**Which biaxial strain in the (001) plane gives Ag (fcc) the right volume per atom**

Here we're looking for the biaxial strain in the (001) plane that gives Ag (fcc) a volume per atom of 16.979 Å³, within 0.010 Å³. The calculations are done with EAM in LAMMPS. We can only run it at -1.5, -0.75, 0, +0.75 and +1.5 %, so those are the settings to pick from.

We start at +1.5 % and get 17.232 Å³. So far the result is too high. The physics helps here: stretching a crystal usually gives it more volume. Following that, we pick 0 %, which comes out at 17.100 Å³. A linear estimate based on the last two runs says about -1.38 %. The nearest setting we have is -1.5 %, giving 16.980 Å³. That lands inside the tolerance around the target of 16.979 Å³, so we stop.